### Finding the biaxial strain in the (0001) plane that gives AlAgSeS (R3m) a chosen minimum optical phonon frequency

Which biaxial strain in the (0001) plane gives AlAgSeS (R3m) a minimum optical phonon frequency of 44 cm⁻¹, to within 1 cm⁻¹? PBE runs in VASP settle this. Only the settings -3, -1.5, 0, +1.5 and +3 % are available for runs.

The search starts at +1.5 %, which gives 48 cm⁻¹.

This is too high, and one run does not show which way to go. A second run at +3 % gives 50 cm⁻¹.

Drawing a straight line through the last two results puts the target near −1.5 %. The run at −1.5 %, the nearest setting, gives 43 cm⁻¹.

This matches the target of 44 cm⁻¹ within the tolerance, so the search ends after three runs.

The table lists every run, in order of execution.

```
strain (%)  min. optical phonon at Γ (cm⁻¹)
1.5                                      48
3                                        50
−1.5                                     43
```